Setting the biaxial strain in the (0001) plane to obtain a target volume per atom for KLaS2 (R-3m)

We want to know the biaxial strain in the (0001) plane for which the volume per atom of KLaS2 (R-3m) comes to 28.6 Å³ within 0.1 Å³. Calculations with LDA, carried out in CP2K, will tell us. The set of possible settings is fixed: runs can be made at 0, +1.5, +3 and +4.5 %, but not at any other value.

As a starting point we take 0 %, and the result is 27.3 Å³. Since the value is too low and stretching a crystal usually gives it more volume, there is no need to test settings on the other side. The next run, at +3 %, produces 28.2 Å³.

A linear estimate from the last two runs puts the target at roughly +4.3 %. The nearest setting available is +4.5 %, which gives 28.6 Å³. This meets the target of 28.6 Å³ within the tolerance, and the search is complete.